Which strain along [001] under uniaxial stress gives MoTeS (Cm) a minimum direct gap of 1.207 eV, within 0.008 eV? Calculations with G0W0@PBEsol, carried out in VASP, settle this. The geometries used here come from an earlier relaxation with PBE+D3(BJ). No settings other than 0, +1.5, +3 and +4.5 % can be run.

The first setting tried is 0 %. It gives 1.247 eV.

The first run used an extreme setting, and its value was too high. Only settings on one side therefore remain. The next run uses +1.5 %. It gives 1.204 eV.

With this value the target is reached within the tolerance. The search is complete.

Interpolation between the calculated points gives about +1.40 % for a value of exactly 1.207 eV.